**A target effective electron mass sought within crystals of space group Imm2**

From a set of 10 crystals of space group Imm2, a crystal with an effective electron mass of 1.39 mₑ (tolerance 0.02 mₑ) is sought. The calculations are carried out with PBEsol in VASP, for one candidate at a time.

Previous calculations give the following values of the minimum direct gap for the candidates.

```
candidate    minimum direct gap (eV)
AlGaIn3P5                      1.084
Al3GaInAs5                     0.896
RbLaPdO3                       0.927
Sc3AlInN5                      0.973
Al2Ga2InP5                     1.324
Mg3TeSeS                       1.993
TaNbAl2O8                      2.262
Zn4CdTeSe4                     0.658
ZnCd4Te3Se2                    0.491
Si4SnC5                        0.918
```

Among crystals of space group Imm2, earlier results indicate that a larger minimum direct gap mostly goes with a larger effective electron mass. The choice of candidates follows this trend.

The search begins with AlGaIn3P5, for which the calculated effective electron mass is 0.10 mₑ.

This lies below the target. With its larger minimum direct gap of 2.262 eV, TaNbAl2O8 is calculated next and gives 1.39 mₑ.

This is close enough to the target of 1.39 mₑ, and the search concludes with this crystal after two runs.